We look for a crystal among 11 crystals that contain indium whose elastic constant C11 is 219.38 GPa, to within 8.00 GPa. Candidates are calculated one by one with SevenNet-l3i5 in SevenNet 0.13.0.

The formation energy of each candidate is known from earlier calculations and is listed below.

\begin{tabular}{lrr}
\hline
candidate & structure & formation energy (eV/atom) \\
\hline
AlInBiP & P3m1 & -0.101 \\
LiInTe2 & R-3m & -0.529 \\
In3AgP2Te2 & P-4m2 & -0.249 \\
ScGa2InO6 & P-3m1 & -2.203 \\
La2In8Co & P4/mmm & -0.380 \\
ScAlGaInS6 & R3 & -0.961 \\
AlInAsP & P3m1 & -0.380 \\
GaIn2AsN4 & I-4 & 0.166 \\
In2NiPdSn4 & P-3m1 & -0.214 \\
Ti6InSn & Pm-3 & -0.270 \\
In2CdSiO6 & R-3 & -1.684 \\
\hline
\end{tabular}

For crystals that contain indium, earlier results suggest that a higher formation energy usually comes with a lower elastic constant C11, and the search follows this.

1. First we calculate La2In8Co, which gives 82.69 GPa.
2. The value lies below the target. The next candidate, In2CdSiO6, has a lower formation energy of -1.684 eV/atom and yields 284.13 GPa.
3. Since the result exceeds the target, the next choice is ScAlGaInS6, whose formation energy of -0.961 eV/atom is higher. It yields 130.08 GPa.

The search ends here without a match. Judging by the results so far and the rule that guided the search, the crystal we are looking for should have a formation energy between -1.684 eV/atom and -0.961 eV/atom, but none of the candidates not yet computed falls in that range. The closest result came from In2CdSiO6, at 284.13 GPa.